### Which pressure gives BeSO4 (I-4) the electronic permittivity we want?

For BeSO4 (I-4), which pressure gives an electronic permittivity of 2.507, within 0.010? I find out by running PBE calculations in VASP. For this exercise, runs are possible at 0, 2, 4, 6 and 8 GPa only.

I start at 0 GPa and get 2.368.

Because the first setting was already the last one available in its direction, a value that is too low leaves me with one side to search. I pick 2 GPa and obtain 2.439.

Drawing a straight line through the last two results, I expect the target near 3.9 GPa. I run the closest available setting, 4 GPa, and get 2.502.

The result lies within the tolerance, so I am done after three runs.